To find out which strain along [0001] under uniaxial stress brought the Fermi velocity of NbN (NiAs type) to 4.11 ×10⁵ m/s (within 0.02 ×10⁵ m/s), I did a series of calculations in CP2K with PBE. I was limited to runs at 0, +0.8, +1.6 and +2.4 %, so no intermediate settings were tried.

My first run was at 0 %. It gave 4.56 ×10⁵ m/s. The result from the first run, made at an end setting, was too high. Because no setting existed past that end, the search could only continue in one direction, and +0.8 % gave 4.42 ×10⁵ m/s. The last two runs, joined by a straight line, pointed to about +2.57 %. The closest setting I could use was +2.4 %, and it gave 4.12 ×10⁵ m/s. Since that was close enough to 4.11 ×10⁵ m/s, no further runs were needed.